Goal for ZnCdSeS (P3m1): find the biaxial strain in the (11-20) plane that gives a minimum direct gap of 1.154 eV, to within 0.020 eV. Runs are done in VASP at the r2SCAN level. The available settings are -1.5, 0, +1.5 and +3 %, and no others can be run.

First run at +3 %: 0.947 eV.

With the first run at the end of the range and the result too low, the search can only go one way. 0 % comes next and gives 1.326 eV.

The last two runs, joined by a straight line, put the target near +1.4 %. Next is +1.5 %, the nearest available, with 1.143 eV.

That is within the tolerance of the target, so the search stops here.